The question was at which biaxial strain in the (001) plane the band gap of Al2Ru (Fddd) comes to 0.78 eV, within 0.01 eV. I answered it by calculations with HSE12 in VASP. The crystal structures had been relaxed beforehand with r2SCAN. As it stands, we can compute results at -2, -1, 0, +1 and +2 % and at no other settings.

I began at 0 %, which gave 0.81 eV. This value is too high. As one run does not show which way to go, I tried -1 % next, which gave 0.74 eV. The search ends without a suitable setting. Between the neighbouring settings -1 % and 0 %, the results enclose 0.78 eV, yet both fall outside the tolerance. The nearest is 0 %, at 0.81 eV, and linear interpolation places the target at roughly -0.4 %.